**Mean nearest-neighbour distance of SiC (P6_3mc) as a function of strain along [11-20] under uniaxial stress**

The question is which strain along [11-20] under uniaxial stress gives SiC (P6_3mc) a mean nearest-neighbour distance of 1.8866 Å, allowing 0.0010 Å. It is settled by PBE calculations in GPAW. The data cover the settings -3, -1.5, 0, +1.5 and +3 % and no others.

Starting at +1.5 % yields 1.8991 Å. At this point the value is too high. From physics, stretching a crystal usually moves its atoms apart, so 0 % comes next, with a result of 1.8980 Å. A further step in the same direction, to −1.5 %, returns 1.8861 Å. The run at −1.5 % gives 1.8861 Å, which meets the target. In total three runs were needed. For exactly 1.8866 Å, interpolating between runs gives a setting of about −1.44 %.